# Finding the strain along [001] under uniaxial stress at which NbW2MoSe8 (Pmm2) reaches a chosen volume per atom

Here I looked for the strain along [001] under uniaxial stress that gives NbW2MoSe8 (Pmm2) a volume per atom of 20.28 Å³, allowing a deviation of 0.04 Å³. All runs used PBE+D3(BJ) in VASP 6.6.1. Since the calculations can only be done at -3, -1.5, 0, +1.5 and +3 %, the question really comes down to which of these settings gets closest.

At 0 %, the starting point, the result is 20.08 Å³.

The current result is too low, and stretching a crystal usually gives it more volume. Putting those two together, the next setting to try was +1.5 %. It gave 20.26 Å³. That is within the tolerance, so the search stops here.